This section searches for the pressure at which ScInN2 (R-3m) has a volume per atom of 11.58 Å³, within 0.02 Å³. The runs use PBEsol in Quantum ESPRESSO 7.5. The data set covers 0, 2, 4 and 8 GPa and no intermediate settings.

The first run, at 0 GPa, gives 11.82 Å³. So far the result is too high, and pressure lowers the volume per atom. This points to 4 GPa as the next setting. It gives 11.59 Å³. Since this lies within the tolerance of the target, no further runs are needed.